**Target density for NbSe2 (R3m): search over biaxial strain in the (0001) plane**

At which biaxial strain in the (0001) plane does the density of NbSe2 (R3m) come to 7.07 g/cm³, within 0.04 g/cm³? Calculations with PBE+D3(BJ) in GPAW are used to answer this. Runs can be performed at -4.5, -3, -1.5 and 0 %, and at no other setting.

Run 1 is made at 0 % and gives 6.66 g/cm³. It is known that stretching a crystal usually lowers its density. As the value was too low, the search moved to -1.5 %, and the result was 6.83 g/cm³. A straight line through the last two runs reaches the target at about -3.6 %. The nearest available setting is -3 %, which gives 7.00 g/cm³. Moving further in the same direction, the next run at -4.5 % gives 7.18 g/cm³, since the last step was not sufficient. Neither -4.5 % nor -3 % gives a result within the tolerance of the target value, although the target of 7.07 g/cm³ lies between their results and no setting lies between them. The best available result is 7.00 g/cm³, at -3 %. By linear interpolation, the target would be reached near -3.6 %.

The runs described above are given in the table below in chronological order.

```
strain (%)  density (g/cm³)
0                      6.66
-1.5                   6.83
-3                     7.00
-4.5                   7.18
```